The task is set for LaAgO2 (P6_3/mmc). At which pressure does its electronic permittivity come to 5.2, within 0.1? Calculations with PBE in VASP are used to answer this. Calculations can be carried out at 0, 5, 10 and 20 GPa, and at no other settings.

At 5 GPa, a first value of 4.8 is obtained.

Too low a value is obtained. One run does not show the direction. A second run is therefore made at 20 GPa, with 5.2. With this, the tolerance is met after two runs. No further runs are made.